We seek the biaxial strain in the (0001) plane at which the in-plane stress of Ga2Ge2Te5 (P-3m1) equals 0.9 GPa to within 0.1 GPa. The calculations use r2SCAN+rVV10 as implemented in VASP 6.6.1. Runs are limited to -1, -0.5, +0.5 and +1 %, and no intermediate settings are available.

At -1 %, the starting point, the result is -0.9 GPa. Physically, more stretching needs more tensile stress. As the value so far is too low, the next run was made with +0.5 %, which yields 0.5 GPa.

From the last two runs, a linear estimate puts the target at roughly +0.93 %. The run at +1 %, the nearest available setting, gives 0.9 GPa. The result is within the tolerance of the target value, so no further runs are needed.